### Searching among crystals of space group Pmmn for a chosen mean nearest-neighbour distance

Task: among 9 crystals of space group Pmmn, locate one whose mean nearest-neighbour distance lies within 0.030 Å of 3.269 Å. Each candidate gets its own PBE+D3(BJ) calculation in the unnamed plane-wave code.

The table below gives the mean atomic mass, known in advance, for each candidate.

| candidate | mean atomic mass (u) |
|---|---|
| VClO | 34.1 |
| NbMoSe4 | 84.1 |
| LaTe2 | 131.4 |
| LiTa2O5 | 56.1 |
| VBrO | 48.9 |
| LiV2O5 | 23.6 |
| WMoSe4 | 99.3 |
| LiNb2O5 | 34.1 |
| HfBrN | 90.8 |

Among crystals of space group Pmmn, a higher mean atomic mass mostly goes with a larger mean nearest-neighbour distance, according to earlier results. The search uses this to pick candidates.

We begin the search at HfBrN, which yields 2.332 Å. We need a higher value and turn to LaTe2, with a higher mean atomic mass of 131.4 u. It returns 3.258 Å. That settles it. This crystal is the one sought, found after two runs.